**Adjusting the pressure to set the lattice parameter c of ZrSiO4 (P2/c)**

Using PET-MAD-S 1.6 in UPET, we look for the pressure that gives ZrSiO4 (P2/c) a lattice parameter c of 5.260 Å, within 0.006 Å. For this question the available settings are 0, 1.5, 3 and 6 GPa, and the answer must be drawn from among them.

Starting at 0 GPa, we find 5.330 Å. The value so far is too high. Since pressure usually shortens the lattice parameters, the next setting lies on the side that corrects this, and it is 3 GPa. It gives 5.264 Å. The result meets the target of 5.260 Å within the tolerance, which ends the search after two runs.